Suppose we need a crystal with a density of 1.2 g/cm³, within 0.1 g/cm³, from a set of 12 crystals of two elements. Calculations with LDA in GPAW are done for one candidate after another. For each candidate, the mean atomic mass is known in advance, as listed here.

| candidate | mean atomic mass (u) |
|---|---|
| InP (wurtzite) | 72.9 |
| YAl3 (Cu3Au type) | 42.5 |
| AlNi (CsCl type) | 42.8 |
| Mo3Si (Pm-3n) | 79.0 |
| Li2Mg (cubic Laves) | 12.7 |
| LiZn (Fd-3m) | 36.2 |
| NbSe (Pm-3m) | 85.9 |
| VN (rock salt) | 32.5 |
| VN (NiAs type) | 32.5 |
| AlMo (WC type) | 61.5 |
| Ge5C (P3m1) | 62.5 |
| AgSe3 (P4/mmm) | 86.2 |

Since earlier results for crystals of two elements show that a higher mean atomic mass mostly goes with a higher density, this trend serves as a guide in the search.

1. The search opens with YAl3, whose density is 3.8 g/cm³.
2. Being above the target, this points to a lower mean atomic mass, so we try Li2Mg at 12.7 u. It yields 1.1 g/cm³.

This is the crystal that was sought, so the search ends here.